Tuning the minimum direct gap of ZnS (P6_3mc) by biaxial strain in the (10-10) plane

The task is to find the biaxial strain in the (10-10) plane at which ZnS (P6_3mc) has a minimum direct gap of 2.358 eV, within 0.008 eV. The runs use PBEsol+D3 in SIESTA. Structures: relaxed first with PBEsol, a separate method. Runs can be made only at -1, -0.5, 0, +0.5 and +1 %. Settings in between cannot be run.

The first run is at 0 %. It gives 2.424 eV. This is too high. One run does not show the direction. A second run at −0.5 % gives 2.442 eV. The last change made things worse. Going the other way, the run at +0.5 % gives 2.358 eV. That meets the tolerance, and the search stops after three runs.

All runs are collected below. They appear in the order in which they were made.

```
strain (%),minimum direct gap (eV)
0,2.424
-0.5,2.442
0.5,2.358
```